Adjusting strain along [0001] under uniaxial stress to reach a set band gap in Si3Ge3N8 (P-6)

This search looked for the strain along [0001] under uniaxial stress that brought the band gap of Si3Ge3N8 (P-6) to 5.029 eV, with a tolerance of 0.006 eV, using GLLB-SC in GPAW 26.7.0. Before these calculations, the structures had been relaxed with PBEsol. Only the settings -1, -0.5, 0, +0.5 and +1 % were available for the runs.

The search began at -1 %, which gave 5.143 eV. A value that was too high came from the first run, which had used the setting at the end of the range. The search therefore continued with 0 % on the only side left, and this run gave 5.128 eV. The change was in the right direction but too small. A run further on, at +1 %, gave 5.030 eV. This was within the tolerance of the target, and the search ended after three runs.